The aim is to find the share of Zn replaced by Cd that brings the formation energy of Zn4TeSe2S (P-42m) to −0.5127 eV/atom, to within 0.0050 eV/atom. Each run is a calculation with PBEsol in VASP 6.6.1. Calculations are available only at 0, 25, 50, 75 and 100 %.

Starting at 75 %, the result is −0.5269 eV/atom.

That is too low. To find out which way the value moves, a second run is made at 50 %, and it gives −0.5455 eV/atom.

On a straight line through the last two runs, the target falls at roughly 94 %. The next run is therefore at 100 %, which gives −0.5104 eV/atom.

This meets the target of −0.5127 eV/atom within the tolerance, which ends the search.